**Finding a wanted mean nearest-neighbour distance within crystals of space group P3m1 that contain iridium**

The target was a mean nearest-neighbour distance of 2.522 Å, within 0.009 Å, among 14 crystals of space group P3m1 that contain iridium. Calculations used MACE-MPA-0 in MACE, one candidate at a time. The candidates and their known mean atomic masses are listed below.

| candidate | mean atomic mass (u) |
|---|---|
| Ni2Pt2IrSi4 | 90.2 |
| Co2Ir | 103.4 |
| Al3CoNiIr | 65.1 |
| NiIr2Mo2Si4 | 83.0 |
| PdIrRuSi6 | 63.1 |
| NiIr2SiGe2 | 102.7 |
| Ni2Ir5Si2Ge2 | 116.4 |
| CoIrRu2 | 113.3 |
| NiIr2Ru | 136.1 |
| IrRu | 146.6 |
| Cs2Rb2CuIrC4 | 74.1 |
| Al3PtIr | 93.6 |
| NiIrRuSi6 | 57.8 |
| AlRhIr | 107.4 |

Earlier data on crystals of space group P3m1 that contain iridium linked a higher mean atomic mass with a larger mean nearest-neighbour distance in most cases. This relation, limited to crystals of space group P3m1 that contain iridium, directed the search.

First, IrRu was calculated. Its mean nearest-neighbour distance came out as 2.669 Å. Above target, so the search moved to a lower mean atomic mass: CoIrRu2 (113.3 u) gave 2.601 Å. Linear estimate of the mean atomic mass at the target: about 74.6 u. Nearest remaining candidate: Cs2Rb2CuIrC4 (74.1 u). Result: 2.201 Å. A straight line through the two latest results set the target near a mean atomic mass of 105.6 u, so AlRhIr, at 107.4 u, was calculated next. It gave 2.545 Å. From the last two points, a straight line gave about 105.2 u for the mean atomic mass at the target. Co2Ir, with 103.4 u, was nearest among those left and gave 2.520 Å. It matched 2.522 Å within the tolerance, which identified it as the crystal looked for. The search took five runs.